On the share of Pt replaced by Pd needed for a given density in Pt2SiGe (Pm)

For Pt2SiGe (Pm), the aim is a density of 12.75 g/cm³, within 0.20 g/cm³, and the share of Pt replaced by Pd needed for it is sought through calculations with PET-OMat-S in UPET 0.3.1. Runs could be performed at 0, 25, 62.5, 87.5 and 100 % and at no other settings.

A first calculation at 62.5 % gives 9.88 g/cm³. A second run at 87.5 % is needed, because the value is too low and one run does not reveal which way to move. It gives 8.77 g/cm³.

The direction was wrong. On the other side, at 0 %, the value is 12.68 g/cm³. That result is within the tolerance, and no further runs were needed.

Below, each of the runs described in this section is listed in the order in which it was made.

| share replaced (%) | density (g/cm³) |
|---|---|
| 62.5 | 9.88 |
| 87.5 | 8.77 |
| 0 | 12.68 |